Among 15 crystals that contain gallium, we look for one whose longitudinal speed of sound is 5.714 km/s, give or take 0.100 km/s, using PBEsol in the unnamed plane-wave code to calculate one candidate after another.

The following table lists the mean nearest-neighbour distance of the candidates, known from earlier calculations.

| candidate | structure | mean nearest-neighbour distance (Å) |
|---|---|---|
| Ga2AsP | P-4m2 | 2.388 |
| Ga2InAs3 | I-4m2 | 2.490 |
| Ga7InSb8 | F-43m | 2.659 |
| GaAlSb2 | I-42d | 2.652 |
| GaCdSbSe | R3m | 2.555 |
| Be2GaCuS4 | I-42m | 2.156 |
| Ga4SbAs3 | P-43m | 2.489 |
| Ga3In2Sb5 | I-4m2 | 2.693 |
| Al2GaAsP2 | Cm | 2.379 |
| Ga2InAsN2 | P3m1 | 2.096 |
| GdGa3O6 | R3 | 1.970 |
| Ga4BSb2As3 | R3m | 2.406 |
| Al2GaInCu4O8 | C2/m | 1.875 |
| Cs2LiGaHF5 | Cm | 2.098 |
| GaAgSiSe4 | I-4 | 2.356 |

A pattern from earlier results for crystals that contain gallium helps here: those whose mean nearest-neighbour distance is larger mostly have a longitudinal speed of sound that is lower.

1. The search starts with GdGa3O6, whose longitudinal speed of sound turns out to be 6.089 km/s.
2. Since the result is too high, the search turns to Cs2LiGaHF5, whose mean nearest-neighbour distance is larger at 2.098 Å. Its result is 2.926 km/s.
3. Since the result is too low, the search turns to Ga2InAsN2, whose mean nearest-neighbour distance is smaller at 2.096 Å. Its result is 5.273 km/s.

GdGa3O6 gave the closest result, 6.089 km/s, but it does not settle the question. The runs so far and the rule guiding the search suggest that the crystal in question would have a mean nearest-neighbour distance from 1.970 Å to 2.096 Å. No untried candidate falls within those bounds, so the search ends here without a hit.